**Search over strain along [100] under uniaxial stress for a target mean nearest-neighbour distance of HfTiO4 (Pc)**

Using PBE in VASP 6.6.1, I searched for the strain along [100] under uniaxial stress at which HfTiO4 (Pc) has a mean nearest-neighbour distance of 1.9249 Å, within 0.0004 Å. The answer has to come from runs at -1, -0.5, 0, +0.5 and +1 %, as I cannot run at any other setting.

I started at 0 %, which gives 1.9237 Å. The current value is too low. From physics, stretching a crystal usually moves its atoms apart. The next setting is therefore +0.5 %, and there the value is 1.9258 Å. I stopped without a setting that matches. The target, 1.9249 Å, falls between the results at 0 % and +0.5 %, which are adjacent, and neither is close enough. The nearest result belongs to +0.5 % and is 1.9258 Å. Joining the two results by a straight line, I estimate that 1.9249 Å would be reached at about +0.29 %.